To find the share of S replaced by Se that brings the lattice parameter b of VWS4 (single layer) to 5.46 Å (tolerance 0.01 Å), we ran a series of PBEsol calculations in the unnamed plane-wave code. Only the settings 0, 25, 50, 75 and 100 % are accessible in the present set of runs.

Starting from 75 %, we obtain 5.63 Å.

This is too high. Since one run does not show which direction to take, a second run was made at 25 %, giving 5.51 Å.

From a straight line through the two most recent points, the target lies at roughly 4 %. At 0 %, the closest setting available, we obtain 5.46 Å.

No further settings were tried, as this value falls within the tolerance. The search thus required three runs.